The question addressed here is what biaxial strain in the (0001) plane gives Zn3CdO4 (P3m1) a strain normal to the plane of -1.49 %, within 0.10 %. It is answered by a sequence of PBEsol calculations in VASP. Calculations are available only at the following settings: -1.5, -0.75, +0.75 and +1.5 %.

At -1.5 %, the initial calculation yields 1.42 %. So far the result is too high. It is known that a crystal that is stretched in a plane usually gets thinner across it. The search therefore moves to -0.75 %, which yields 0.72 %. Linear estimation from the two latest results suggests a setting of about +1.62 %. The nearest one available, +1.5 %, returns -1.47 %. This is close enough to the target of -1.49 % to satisfy the tolerance. The search therefore ends, having required three runs.